At which thickness of a film with (110) faces does the band gap of ZnS (zinc blende) reach 2.469 eV, within 0.020 eV? To answer this, we ran PBE calculations in VASP. The structures used here come from an earlier relaxation with PBEsol. The available runs cover 3.8, 7.6, 11.4 and 15.1 Å, and nothing in between or beyond.

A first calculation at 3.8 Å comes out at 2.864 eV. An extreme setting was tried first. The value there is too high. Only one direction is left open. Setting 11.4 Å is run next. It yields 2.456 eV. That result is within the tolerance, which ends the search.